## Finding the pressure that sets the band gap of NaInGeS4 (P6_3)

Which pressure gives NaInGeS4 (P6_3) a band gap of 1.007 eV, within 0.020 eV? Runs with LDA in SIESTA are used to find it. The input structures had been relaxed with PBE. Runs are available only at 0, 2, 4 and 8 GPa.

At 0 GPa, the first run gives 0.783 eV. The starting setting was the most extreme one available. Its value fell short of the target. Settings on the far side do not exist, so the search moved the other way. With 4 GPa, the value is 1.132 eV. The last two runs, joined by a straight line, point to about 2.6 GPa. The next run is at 2 GPa, the nearest setting. It gives 1.015 eV. The target of 1.007 eV is reached within the tolerance. The search ends here after three runs.